The band gap of crystals of space group P1: selecting a candidate with a desired value

Which of 10 crystals of space group P1 has a band gap of 2.6 eV, to within 0.1 eV? To answer this, the band gap is calculated with PBEsol in VASP for one candidate at a time.

Previous calculations supply the following values of the volume per atom for the candidates.

| candidate | volume per atom (Å³) |
|---|---|
| YScAl2N4 | 10.837 |
| ScTa2AlO8 | 10.370 |
| MgZnCd2TeS3 | 24.819 |
| ZrVTeS7 | 19.189 |
| MgZn3Si2Ge2O12 | 11.291 |
| AuPtGe2Sn6 | 22.627 |
| Al5Ga3N8 | 10.799 |
| TiSiGeSnO8 | 18.704 |
| In10SbAs6P3 | 27.952 |
| TaNb5O15 | 12.702 |

For crystals of space group P1, earlier results suggest that a larger volume per atom usually accompanies a smaller band gap, and the candidates are chosen with this in mind. The first candidate is ZrVTeS7, for which the band gap comes out as 0.0 eV. To raise the result, the search moves to a smaller volume per atom, selecting Al5Ga3N8 (10.799 Å³). The value obtained is 3.3 eV. Drawing a straight line through the two most recent results, the target corresponds to a volume per atom of approximately 12.579 Å³. The closest remaining candidate is TaNb5O15, at 12.702 Å³, which gives 2.7 eV. With this value, the crystal meets the target of 2.6 eV and the search is complete after three runs.